We seek the biaxial strain in the (0001) plane at which the volume per atom of GeSnTeSe (R3m) reaches 27.02 Å³ within 0.07 Å³, using calculations with PBEsol in Quantum ESPRESSO. Calculations are available only at -3, -1.5, 0, +1.5 and +3 %.

The first run, at 0 %, gives 26.29 Å³.

+1.5 % is chosen next because the value is too low and stretching a crystal usually gives it more volume. It gives 26.66 Å³.

A linear estimate from the last two runs puts the target at about +3.0 %. The nearest setting available is +3 %, which gives 27.03 Å³.

This meets the target within tolerance, which ends the search.